Which pressure gives the wanted elastic constant C11 for RbCl (rock salt)

Question: at which pressure does the elastic constant C11 of RbCl (rock salt) come to 51.63 GPa, within 1.00 GPa? I answer it with PBEsol calculations in VASP. Runs are possible at 0, 0.5, 1 and 2 GPa only.

Starting point 0 GPa. Result: 39.40 GPa. Since the first run sat at an extreme setting and gave too low a value, only one direction is left to search. The next run used 1 GPa. It gave 51.91 GPa. That meets the target of 51.63 GPa, and I end the search.